Which of the crystals of four elements reaches a given effective electron mass

This part of the data set asks which of 13 crystals of four elements has an effective electron mass of 0.439 mₑ, within 0.020 mₑ. The effective electron mass is calculated for one candidate at a time with PBEsol in GPAW 26.7.0. Before these calculations, all structures were relaxed with a different method, rev-vdW-DF2. The following table collects the minimum direct gap of the candidates, as found in earlier calculations.

```
candidate	structure	minimum direct gap (eV)
HfPtSe2S2	Pm	0.64
GeBi3SbTe7	P3m1	0.34
MgPbSeS	P-6m2	1.65
Ge3SnSe3S	Pm	0.78
Sc3GeSbSe7	P3m1	0.91
GeBiSbTe4	R3m	0.33
Ge2BiSbTe5	P3m1	0.43
Ga4TeSe2S	Cm	0.80
GeBi3SbS7	P3m1	0.49
Al2B2PN3	Pmm2	1.98
Pb4TeSe2S	Pm	0.37
GeSnSeS	Pm	0.83
Ge3SnSe2S2	Pm	0.95
```

Earlier results for crystals of four elements show that those with a larger minimum direct gap mostly have a larger effective electron mass. This guides the choice of candidates. The search begins with GeBiSbTe4, which gives 0.115 mₑ. That is below the target. The next candidate therefore has a larger minimum direct gap: Ge3SnSe2S2, at 0.95 eV, which gives 0.218 mₑ. To bring the result up, the search picks a crystal with a larger minimum direct gap: MgPbSeS (1.65 eV). It gives 0.400 mₑ. Drawing a straight line through the last two points gives a minimum direct gap of roughly 1.80 eV for the target, and the nearest remaining candidate, Al2B2PN3 (1.98 eV), yields 0.426 mₑ. This is the crystal that was looked for, found after four runs.